# Which of the crystals of space group Pm reaches the wanted mean nearest-neighbour distance

The question here is which of 11 crystals of space group Pm has a mean nearest-neighbour distance of 1.8599 Å, within 0.0400 Å. The mean nearest-neighbour distance is calculated for one candidate at a time with r2SCAN+D3(BJ) in the unnamed code.

Already known for every candidate, the mean atomic mass is given in the following table.

```
candidate      mean atomic mass (u)
W4Te3Se5                        126
PtMoSeS3                         78
Na2C2SN2O                        18
VMo3Te5S3                        89
Li4MgZnSiGeO8                    22
Ta3NbO10                         57
PtSnSe2S2                        89
VMo3Te8                         113
Zr3TiAl3Ga                       59
NbW3Te4S4                       107
TaNbMo2S8                        60
```

Among crystals of space group Pm, earlier results show that those with a higher mean atomic mass mostly have a larger mean nearest-neighbour distance. This guides the choice of the next candidate.

1. The first candidate is W4Te3Se5, whose mean nearest-neighbour distance comes out as 2.5758 Å.
2. With the last result too high, TaNbMo2S8 is chosen next for its lower mean atomic mass of 60 u. Its calculation gives 2.4201 Å.
3. Since the result lies above the target, a crystal with a lower mean atomic mass is taken next: Na2C2SN2O, at 18 u, which gives 1.5363 Å.
4. Drawing a straight line through the two most recent results places the target near a mean atomic mass of 33 u. The nearest remaining crystal is Li4MgZnSiGeO8, at 22 u, which yields 1.7843 Å.
5. This is too low, so the next candidate should have a higher mean atomic mass. The choice is Ta3NbO10, whose mean atomic mass is 57 u, and it gives 1.8852 Å.

This crystal satisfies the target within the tolerance, which ends the search after five runs.